Finding a chosen volume per atom among crystals that contain aluminium

Using CP2K 2026.2 with optB88-vdW, candidates among 10 crystals that contain aluminium are calculated one by one until one has a volume per atom of 16.90 Å³, within 0.60 Å³. The mean atomic mass, already known, is listed for each candidate:

| candidate | mean atomic mass (u) |
|---|---|
| Al2InBP4 (P3m1) | 38 |
| AlGa4Sb5 (I-4m2) | 91 |
| AlB7P8 (Pmm2) | 22 |
| Sc3AlN4 (R-3m) | 27 |
| Al3GaIn2Sb6 (Cm) | 93 |
| Al5CuSe8 (F-43m) | 59 |
| Sc2AlAs3 (P-6m2) | 57 |
| AlCd (R-3m) | 70 |
| Sc2AlP3 (P-6m2) | 35 |
| TiAl6W (C2/m) | 49 |

Earlier results for crystals that contain aluminium show that those with a higher mean atomic mass mostly have a larger volume per atom. This guides the choice.

The first calculation, for Al5CuSe8, gives 21.64 Å³. To bring the value down, Al2InBP4 is chosen (mean atomic mass 38 u, lower). Result: 20.01 Å³. Since the value is too high, a crystal with a lower mean atomic mass is chosen next. This is AlB7P8, with 22 u, and it gives 17.28 Å³. That matches. Search done after three runs.